The biaxial strain in its plane is to be found at which NbReS4 (single layer) has a band gap of 1.70 eV, within 0.02 eV. Calculations are done with HSE06@PBE in GPAW 26.7.0. A separate PBE relaxation preceded these calculations. No settings other than 0, +0.8, +1.6 and +2.4 % are available for runs.

At +1.6 %, the first result is 1.40 eV. Too low. Since one run does not show which way to go, +2.4 % is tried next and gives 1.26 eV. The last two runs, joined by a straight line, point to about -0.11 %. At 0 %, the nearest available, 1.69 eV is obtained. This is close enough to the target. The search was completed in three runs.